The question here is at which biaxial strain in the (100) plane the strain normal to the plane of NiSi (Pmmn) reaches 1.99 %, within 0.40 %. I answer it with calculations using PBEsol in the unnamed plane-wave code. For reference, the settings that can be run are -2.4, -1.2, +1.2 and +2.4 %. Values in between cannot be computed directly.

The first run, at +2.4 %, gives -3.75 %. So far the result is too low. It is known that a crystal that is stretched in a plane usually gets thinner across it. That points to +1.2 % as the next setting, and it gives -1.96 %. From the last two runs, a linear estimate gives -1.4 %. The closest setting available is -1.2 %, and it gives 2.07 %. This meets the target of 1.99 % within the tolerance, which ends the search.